We look for a crystal with a density of 4.74 g/cm³, allowing 0.10 g/cm³, among 9 crystals of three elements. One candidate at a time is calculated with PBEsol in the unnamed code.

Before the search begins, the mean atomic mass is already available for every candidate, as shown below.

| candidate | structure | mean atomic mass (u) |
|---|---|---|
| TlGaO2 | R-3m | 77 |
| Ni6CuS16 | R-3 | 40 |
| Ga2InN3 | Cmc2_1 | 49 |
| Mg2NCl | R-3m | 25 |
| Ti2CS | P6_3/mmc | 35 |
| LaFeO3 | R-3 | 49 |
| Ga3InN4 | Pm | 48 |
| CsSnBr3 | cubic perovskite | 98 |
| Ge2Sb2Te5 | P-3m1 | 114 |

For crystals of three elements, previous results suggest a simple guide: where the mean atomic mass is higher, the density is mostly higher as well. The candidates are picked with this in mind.

The first candidate is Mg2NCl, with a density of 2.93 g/cm³. The result falls short, and the next choice is Ga2InN3, whose mean atomic mass of 49 u is higher. It yields 6.52 g/cm³. Joining the last two results by a straight line, the target falls at a mean atomic mass of roughly 37 u. Among those left, Ti2CS with 35 u is nearest, and its result is 4.80 g/cm³. This is close enough to 4.74 g/cm³, so this crystal is the answer to the search.